### Picking one of the crystals of four elements by its effective hole mass

Here we search among crystals. There are 11 crystals of four elements to choose from. We want an effective hole mass of 0.41 mₑ (within 0.02 mₑ). Each calculation uses VASP with PBEsol and covers one candidate. The table below lists the minimum direct gap for each candidate. These values come from earlier calculations.

\begin{tabular}{lrr}
\hline
candidate & structure & minimum direct gap (eV) \\
\hline
La2TiPbO6 & R-3 & 2.1 \\
Mg5Zn3Se7S & R3m & 1.6 \\
Sr2HfSnS6 & P-3m1 & 0.6 \\
Rb2AgBiCl6 & Fm-3m & 2.7 \\
ZnSiCS & R3m & 1.9 \\
K6TaNbSe8 & R3 & 1.8 \\
LuScInN3 & I4mm & 0.4 \\
Cd3TeSeS & Imm2 & 0.4 \\
ScTlSeS & R3m & 1.2 \\
Al2CuAgS4 & I-4 & 1.6 \\
MgCd3Se2S2 & R3m & 0.8 \\
\hline
\end{tabular}

We can use a trend seen in crystals of four elements. Those with a larger minimum direct gap mostly have a larger effective hole mass. The first candidate is La2TiPbO6. Its effective hole mass comes out at 0.81 mₑ. Above the target, so the next candidate should have a smaller minimum direct gap. ScTlSeS, at 1.2 eV, gives 0.25 mₑ. Since the value is too low, a crystal with a larger minimum direct gap is chosen next. This is Mg5Zn3Se7S, with 1.6 eV, and it gives 0.41 mₑ. This crystal is the one we were looking for.